For Mg2ZnCdS4 (P3m1) we seek the thickness of a film with (11-20) faces that brings its minimum direct gap to 2.65 eV, allowing a tolerance of 0.02 eV. The calculations are run with PBE in VASP 6.6.1. Runs are available at 4, 6, 8.1 and 10.1 Å only, so the answer must be sought among these settings.

The opening run is made at 4 Å, and it returns 3.03 eV. The opening run, at an extreme setting, gave too high a value. That leaves settings on a single side. Next is 6 Å, with a result of 2.65 eV. This is within the tolerance, so the search stops here.